To identify a crystal with a density of states near the Fermi level of 0.17 states/eV per atom (tolerance 0.02 states/eV per atom) among 11 crystals that contain tin, SCAN calculations were run in VASP 6.6.1 for one candidate at a time. Prior to these calculations, the structures were relaxed with r2SCAN+rVV10. For all candidates, the mean atomic mass had been determined previously. The values are listed below.

| candidate | mean atomic mass (u) |
|---|---|
| MoSnSe4 (P2/m) | 88.4 |
| GeSnBr2O2 (P4mm) | 63.9 |
| MoSnTe4 (P2/m) | 120.8 |
| TiSnS4 (P2/m) | 49.1 |
| WSnSe2S2 (P3m1) | 87.4 |
| Sn2C3 (R3m) | 54.7 |
| MoSnS4 (P2/m) | 57.1 |
| SnPbBr2O2 (P4mm) | 86.3 |
| HfSnTe2Se2 (P3m1) | 118.4 |
| SiSnC2 (R3m) | 42.7 |
| TaSn2Se4S2 (P3m1) | 88.7 |

The choice was guided by earlier results for crystals that contain tin, in which a higher mean atomic mass mostly went with a higher density of states near the Fermi level.

The initial candidate, MoSnTe4, gave a density of states near the Fermi level of 0.61 states/eV per atom.

The value was above the target. A crystal with a lower mean atomic mass, MoSnS4 at 57.1 u, was calculated next and yielded 0.38 states/eV per atom.

As the last result was too high, the search moved to a lower mean atomic mass and took SiSnC2 (42.7 u), giving 0.06 states/eV per atom.

The straight line through the previous two results reached the target at a mean atomic mass of about 47.7 u. Among those left, TiSnS4 was nearest, at 49.1 u, and its result was 0.09 states/eV per atom.

The next candidate, Sn2C3, was chosen for its higher mean atomic mass of 54.7 u, because the previous value was too low. It gave 0.15 states/eV per atom.

This crystal was therefore the one sought, and the search ended.